## Finding the strain along [1-100] under uniaxial stress that gives WMoTeSe3 (P3m1) the wanted minimum direct gap

I looked for the strain along [1-100] under uniaxial stress that brings the minimum direct gap of WMoTeSe3 (P3m1) to 0.705 eV, within 0.009 eV, using rev-vdW-DF2 in Quantum ESPRESSO 7.5. Only -4.5, -3, -1.5 and 0 % are available as settings for the runs, so intermediate values can't be checked directly.

The first run, at 0 %, gives 0.629 eV. That first value was too low, and because it came from the setting at the edge of the range, there's just one direction left to try. -3 % came next and gave 0.763 eV. From the last two runs, a linear estimate gives about -1.7 %. The next run is at -1.5 %, the closest setting available, and it gives 0.702 eV. Good enough, as it's inside the tolerance, and the search ends there.

Below is the full list of runs, in the same order as they were carried out.

| strain (%) | minimum direct gap (eV) |
|---|---|
| 0 | 0.629 |
| -3 | 0.763 |
| -1.5 | 0.702 |